Calculations with LDA in GPAW with local orbitals serve to establish the biaxial strain in the (0001) plane at which ZnPbNCl (P3m1) attains an effective hole mass of 1.085 mₑ, within 0.009 mₑ. Structural relaxation preceded the calculations and was carried out with rev-vdW-DF2. The available runs are restricted to the settings -3, -1.5, 0, +1.5 and +3 %.

Starting at 0 %, the calculation returns 1.135 mₑ.
The value is too high, but one run alone does not indicate the direction of change, so a second run follows at +1.5 %, giving 1.183 mₑ.
The last two results, joined by a straight line, reach the target at roughly −1.6 %. At −1.5 %, the nearest available setting, the result is 1.085 mₑ.
The value is within the tolerance of the target, so the search stops here, after three runs in total.

For reference, the complete sequence of runs is tabulated below.

```
strain (%)	hole mass (mₑ)
0	1.135
1.5	1.183
-1.5	1.085
```